We ask what biaxial strain in the (001) plane brings the volume per atom of Ta3CrMo2N6 (C2/m) to 10.032 Å³, allowing a deviation of 0.020 Å³. The answer is sought through calculations with PBE in VASP. Only the settings -2.25, -1.5, -0.75 and 0 % are open to calculation, which means that the value in question has to be located within this fixed set.

Starting at 0 %, one obtains 10.250 Å³. It is known that stretching a crystal usually gives it more volume. With the current value too high, this fixes the side on which the search must continue, and the run with −1.5 % returned 10.020 Å³. That is close enough to 10.032 Å³, so no further run is needed.